Finding a wanted maximum zone-centre phonon frequency without LO shift among crystals that contain mercury

Among 9 crystals that contain mercury, I wanted to find one with a maximum zone-centre phonon frequency without LO shift of 92.7 cm⁻¹, allowing 7.0 cm⁻¹. Rather than calculating all of them, I computed the maximum zone-centre phonon frequency without LO shift with PET-OMAD-S in UPET for one candidate after another. I list here the mean atomic mass of the candidates, a quantity already available for all of them.

```
candidate      structure  mean atomic mass (u)
HgSnTeS             Pmm2                119.74
Zn2Hg2SeS3          P3m1                 88.39
ZnCd2Hg2S5            Cm                 85.17
HgSb3         Cu3Au type                141.47
Cu2HgPbSeS3           Cm                 88.75
Hg3SeS2             P3m1                124.14
CdHgW2O8              P2                 67.39
Mg2Hg2Te2SeS        Pmm2                102.00
Cu2HgBr4           I-42m                 92.47
```

To choose among the candidates, I rely on a trend seen in earlier results for crystals that contain mercury: where the mean atomic mass is higher, the maximum zone-centre phonon frequency without LO shift is mostly lower.

For CdHgW2O8, the first candidate, I obtain 859.9 cm⁻¹. As the value is too high, I went on to HgSb3, whose mean atomic mass of 141.47 u is higher. The calculation gives 96.8 cm⁻¹. With this, I have found the crystal sought. The search took two runs.